**Selection among crystals that contain hafnium by minimum direct gap**

Here the aim was a minimum direct gap of 1.66 eV, within 0.09 eV, among 12 crystals that contain hafnium. Each candidate was calculated in turn at the PBEsol level in Quantum ESPRESSO 7.5.

Below, the candidates are listed together with their formation energy, taken from earlier calculations.

| candidate | structure | formation energy (eV/atom) |
|---|---|---|
| BaHfSi3O9 | P-6c2 | -3.1553 |
| BaHfSO2 | P4/mmm | -2.8142 |
| HfGeO4 | P2/c | -2.5923 |
| KHf2BiO6 | Amm2 | -2.7419 |
| HfSnO4 | I4_1/amd | -2.4469 |
| Hf2Ge3O10 | C2/m | -2.1524 |
| Ba2Hf7S16 | R-3 | -1.6933 |
| Ca2HfGeO6 | P4/mmm | -2.7871 |
| HfPdSn | half-Heusler | -0.0755 |
| HfSiGeSnO8 | P2 | -2.4351 |
| Hf3SnPb2O9 | P4/mmm | -2.5574 |
| HfSiGeSnO8 | I-4m2 | -2.4170 |

Among crystals that contain hafnium, a higher formation energy has mostly gone with a smaller minimum direct gap in earlier results. The search was guided by this relation.

1. We began with Hf3SnPb2O9, whose minimum direct gap comes out as 2.09 eV.
2. Being too high, the value calls for a higher formation energy. For Hf2Ge3O10, with -2.1524 eV/atom, the result is 1.65 eV.

The search among crystals stopped here, with the sought crystal identified after two runs.